Which of 10 crystals that contain ruthenium has a maximum zone-centre phonon frequency without LO shift of 250.39 cm⁻¹, within 20.00 cm⁻¹? The maximum zone-centre phonon frequency without LO shift is calculated for one candidate at a time with SevenNet-l3i5 in SevenNet. Earlier calculations give the following values of mean nearest-neighbour distance for the candidates.

```
candidate,structure,mean nearest-neighbour distance (Å)
SrRuS3,cubic perovskite,2.58
Sr3ZrRuO7,I4mm,2.17
Hf2TiRuO8,P2,1.98
CaLaRu2O6,Fm-3m,2.15
Al8CoRh2IrRu4,Cmmm,2.58
Ru2AsP,Pmc2_1,2.31
Cu3Ru2,R-3m,2.59
BaRuBi2,I4/mmm,3.09
RuSnPb2O6,P4/mmm,2.18
NbRuO4,Cmmm,2.03
```

Since earlier results for crystals that contain ruthenium show a lower maximum zone-centre phonon frequency without LO shift mostly where the mean nearest-neighbour distance is larger, the candidates are chosen with this in mind.

A first calculation, for NbRuO4, yields a maximum zone-centre phonon frequency without LO shift of 653.27 cm⁻¹. This is too high, so a crystal with a larger mean nearest-neighbour distance comes next: Cu3Ru2, whose mean nearest-neighbour distance is 2.59 Å. It gives 248.71 cm⁻¹. Cu3Ru2 meets the target with 248.71 cm⁻¹, after two runs.